Among 11 films that contain selenium, one is sought whose ionisation energy equals 6.063 eV, to within 0.070 eV. Candidates are calculated one after another with PW91, using SIESTA. The crystal structures used in these calculations had previously been relaxed with PBEsol.

The table below lists the band gap of every candidate, taken from earlier calculations.

| candidate | crystal structure | film | band gap (eV) |
|---|---|---|---|
| Mg2Zn3Se2S3(11-20) | R3m | 7.9 Å | 2.915 |
| MgSe(11-20) | wurtzite | 4.2 Å | 3.349 |
| CsRbSe(100) | P4/nmm | 8.6 Å | 1.696 |
| PtTeSe(11-20) | P3m1 | 3.9 Å | 0.179 |
| Pb3Se2C3O7(010) | – | 8 Å, Se at the surface | 1.697 |
| Cd5SeS4(11-20) | R3m | 8.3 Å | 1.833 |
| AlInSe3(11-20) | R3c | 10.0 Å | 0.877 |
| Pb5Se4S(110) | I4/mmm | 6.1 Å | 1.332 |
| Pb5TeSeS3(11-20) | R3m | 4.3 Å | 1.627 |
| LiAsSe2(010) | Cc | 5.4 Å | 0.998 |
| OsSe2(001) | Pa-3 | 8.9 Å | 0.264 |

Among films that contain selenium, previous calculations indicate that a larger band gap generally accompanies a higher ionisation energy. The search is directed accordingly. Starting with MgSe(11-20), the calculated ionisation energy amounts to 6.326 eV. This result is too high, so a crystal with a smaller band gap is taken next: Mg2Zn3Se2S3(11-20), whose band gap is 2.915 eV. It gives 6.070 eV. With this value the search is complete, as this crystal meets the requirement.